The runs below search for the pressure that gives HgO (rock salt) a lattice parameter a of 4.725 Å, allowing 0.007 Å either way. They were done with r2SCAN in VASP. Calculations exist at 0, 4, 8, 12 and 16 GPa. Settings in between were not run.

Starting at 12 GPa, the calculation gives 4.757 Å. The value so far is too high. Since pressure usually shortens the lattice parameters, the next run uses 16 GPa, which gives 4.726 Å. This is within the tolerance, and the search ends after two runs.